MnCoRhGe (F-43m): adjusting strain along [111] under uniaxial stress to reach a given volume per atom

Using UPET at the PET-OMat-S level, we searched for the strain along [111] under uniaxial stress giving MnCoRhGe (F-43m) a volume per atom of 13.03 Å³, within 0.01 Å³. We can carry out calculations at -2, -1, 0, +1 and +2 %, and at no other settings.

The run at +2 % comes out at 13.14 Å³. Because stretching a crystal usually gives it more volume, a result that is too high calls for a move towards +1 %. That run gives 13.08 Å³. Drawing a straight line through the last two results suggests about +0.2 %. The nearest setting we can use is 0 %, giving 13.03 Å³. Close enough to 13.03 Å³, so the search is complete.